# Screening of films with (11-20) faces with respect to ionisation energy

The aim was to find which of 15 films with (11-20) faces has an ionisation energy of 5.474 eV to within 0.060 eV. Candidates were calculated one after another with GPAW 26.7.0 at the PBE level. Prior to these calculations, all structures were relaxed at the PBEsol level. Values of the band gap are available from earlier calculations for all candidates and are collected in the following table.

```
candidate	crystal structure	film	band gap (eV)
Ga2AsP(11-20)	P3m1	5.9 Å	0.9
ZnCdSe2(11-20)	R3m	6.2 Å	1.7
Ga2PN(11-20)	P3m1	7.0 Å	1.2
InBP2(11-20)	R3m	5.4 Å	0.2
Mg2AsCl(11-20)	R3m	10.9 Å	0.8
GaInSbN(11-20)	P3m1	7.7 Å	0.2
KTlBr2(11-20)	P-3m1	4.5 Å	3.4
AgBiS2(11-20)	R-3m	4.1 Å	2.2
Si2GeSn(11-20)	P3m1	4.0 Å, H-capped	2.6
CdSe(11-20)	wurtzite	6.4 Å	1.8
TiSiGeC(11-20)	P3m1	7.3 Å	0.4
B3PN2(11-20)	P3m1	5.5 Å	1.1
AlInCO(11-20)	P3m1	3.4 Å	0.5
Ga2InBiSb2(11-20)	P3m1	8.9 Å	0.5
ZnHgSe2(11-20)	P3m1	4.1 Å	2.2
```

For films with (11-20) faces, earlier results indicate that the ionisation energy is mostly higher when the band gap is larger. This relation was applied in selecting the candidates.

The first candidate was GaInSbN(11-20), for which an ionisation energy of 4.402 eV was obtained.

This result is too low, so a crystal with a larger band gap was chosen next: AgBiS2(11-20), whose band gap is 2.2 eV. It gave 5.195 eV.

According to a linear estimate, the target corresponded to a band gap of about 2.9 eV. The next candidate was Si2GeSn(11-20) (2.6 eV), which gave 5.329 eV.

A crystal with a larger band gap was required, since the result was too low. For KTlBr2(11-20), with 3.4 eV, the calculation yielded 5.429 eV.

Agreement within the tolerance was thereby obtained, and the search among the crystals was ended after four runs.